This section finds the biaxial strain in the (0001) plane at which TiS2 (CdI2 type) has a maximum zone-centre phonon frequency without LO shift of 378 cm⁻¹, within 1 cm⁻¹. The runs use PBE+D3(BJ) in VASP. Values can be obtained at 0, +0.5, +1 and +1.5 %, but not in between.

The first setting is +1 %. It gives 374 cm⁻¹. The value is too low. The direction is not yet known. A second run at 0 % gives 384 cm⁻¹. By a linear estimate from the last two runs, the target lies at about +0.60 %. The next run is at +0.5 %, the closest setting. It gives 379 cm⁻¹. This meets the target of 378 cm⁻¹ within the tolerance. The search is complete.

All runs described above are collected in the following table. They appear in the order of calculation.

| strain (%) | max. phonon at Γ, no LO shift (cm⁻¹) |
|---|---|
| 1 | 374 |
| 0 | 384 |
| 0.5 | 379 |